The target is a minimum direct gap of 1.500 eV for ZrS2 (single layer), within 0.010 eV. The setting to vary is strain along a shortest lattice vector under uniaxial stress. Each run uses PBEsol in FLEUR MaX-R8.1. The structures came from an earlier relaxation. That relaxation used r2SCAN. The settings at which a calculation may be performed are restricted to 0, +1, +2 and +4 %.

A first calculation at 0 % gives 1.637 eV.

The first value was too high. It came from a setting at the end of the range. Every other setting lies on the same side. We try +2 % and get 1.506 eV. This result is within the tolerance. In total the search used two runs.